This section follows a search through 11 crystals of four elements for a formation energy of −2.1661 eV/atom, with a tolerance of 0.0900 eV/atom, where each candidate was calculated in turn with PBE in VASP. The candidates are listed below together with their mean atomic mass, known in advance.

| candidate | mean atomic mass (u) |
|---|---|
| Zn4CdSe4S (Imm2) | 72 |
| LuYAl2O6 (I-42m) | 41 |
| Ti3Ta3Cu2Ru4 (P-3m1) | 101 |
| Al3Ga3Sb5P (P3m1) | 77 |
| Mg2TiCrO6 (P4/mmm) | 24 |
| MnCoBi2Sb2 (Pm) | 129 |
| VGeSnC (P-4m2) | 64 |
| Al2Ga2PN3 (P3m1) | 33 |
| Ti2InCN2 (Cm) | 42 |
| Mg8Te3SeS4 (P3m1) | 49 |
| Ba2SrSn3O9 (P-3m1) | 57 |

For crystals of four elements, previous results indicate that the formation energy is mostly higher when the mean atomic mass is higher, and the search made use of this.

The search begins with Ti2InCN2, which gives a formation energy of −0.6035 eV/atom. Since the result lies above the target, the next candidate has a lower mean atomic mass. It is Mg2TiCrO6, at 24 u, and it gives −2.1695 eV/atom. That matches −2.1661 eV/atom within the tolerance, so this crystal is the one being looked for.